Which of 8 crystals of space group C2/m that contain selenium has a minimum direct gap of 1.41 eV, to within 0.02 eV? We calculate the minimum direct gap for one candidate at a time, using rVV10 in the unnamed plane-wave code.

The table below lists, for each candidate, the mean nearest-neighbour distance obtained in earlier calculations.

```
candidate   mean nearest-neighbour distance (Å)
GeSnBi4Se8                                2.911
W2TeSe3                                   2.605
Al2Se5                                    2.452
GaSe                                      2.491
BiSe2                                     2.672
As2Se3                                    2.559
PtSnSe2S2                                 2.530
SbSe2                                     2.586
```

For crystals of space group C2/m that contain selenium, earlier results indicate that mean nearest-neighbour distance and minimum direct gap mostly run against each other. A larger mean nearest-neighbour distance tends to mean a smaller value of minimum direct gap, and we let this steer the search. The first candidate is SbSe2, and its minimum direct gap comes out as 0.58 eV. That falls short, so we pick a candidate with a smaller mean nearest-neighbour distance, namely Al2Se5 (2.452 Å), which yields 1.40 eV. This crystal is therefore the one we were looking for.